**Matching a wanted volume per atom among crystals of two elements**

My aim was a crystal with a volume per atom of 27.95 Å³, within 1.00 Å³, chosen from 12 crystals of two elements. I calculated each candidate's volume per atom in turn with PBE in VASP 6.6.1. For every candidate, the mean atomic mass is already known:

```
candidate             mean atomic mass (u)
Sn3C (Im-3m)                          92.0
NbC4 (P6/mmm)                         28.2
Sr2Tl3 (Pm-3m)                       157.7
FeSi (zinc blende)                    42.0
In2Fe (cubic Laves)                   95.2
AlN (I4/mmm)                          20.5
ZnH (CsCl type)                       33.2
Bi3S (Fm-3m)                         164.8
Cu2Cl (antifluorite)                  54.2
WGe5 (P6/mmm)                         91.2
WGe (I-4m2)                          128.2
NaI (P1)                              74.9
```

Among crystals of two elements, earlier results suggest that a higher mean atomic mass mostly goes with a larger volume per atom. That gave me a way to choose.

I started with Cu2Cl, which gives 17.42 Å³.

The result is below the target, so I picked In2Fe, whose mean atomic mass is higher at 95.2 u. It gives 23.32 Å³.

Fitting a straight line to the last two results suggests a mean atomic mass of about 127.4 u. The nearest remaining candidate, WGe with 128.2 u, gives 17.16 Å³.

The result for WGe moved away from the target, against the rule of thumb, so the mean atomic mass is not all that counts. I carried on with the search. Falling short of the target, I turned to a crystal with a higher mean atomic mass, Bi3S at 164.8 u. It gives 27.49 Å³.

With this, the search is over: this crystal is the one I was after.